The task is to pick from 14 crystals that contain silver one whose transverse speed of sound is 1.85 km/s, to within 0.03 km/s. I run PET-OMAD-S calculations in UPET for one candidate after another. The table below shows the mean nearest-neighbour distance for every candidate, taken from earlier calculations.

\begin{tabular}{lrr}
\hline
candidate & structure & mean nearest-neighbour distance (Å) \\
\hline
GaAg2BSeS3 & P1 & 2.1353 \\
CuAg3Ge2S6 & P1 & 2.2893 \\
Ag3Sn & Cu3Au type & 2.9508 \\
NbAg3Te3S & R3m & 2.5188 \\
BeAg2SiS4 & P1 & 2.1883 \\
In3Ag3TeSe5 & Cm & 2.7461 \\
Ag2Sb & R-3m & 2.8727 \\
AlCu2Ag & Pm & 2.5648 \\
CaAg3 & Cu3Au type & 3.0282 \\
BaAgTeF & P4/nmm & 2.7559 \\
Mg4Ni3AgSb4 & P-43m & 2.6282 \\
CuAg11Sn4 & Fmm2 & 2.8736 \\
MgZnAg6 & P4/mmm & 2.8279 \\
Cu2AgSn & P2\_1/m & 2.6377 \\
\hline
\end{tabular}

Among crystals that contain silver, a larger mean nearest-neighbour distance has mostly gone with a lower transverse speed of sound in earlier results, and this guides my choice. First I calculate Ag3Sn: 1.51 km/s. Since that falls short, I pick In3Ag3TeSe5, with the smaller mean nearest-neighbour distance of 2.7461 Å. Its result is 1.84 km/s. With this I have found the crystal for the target of 1.85 km/s after two runs.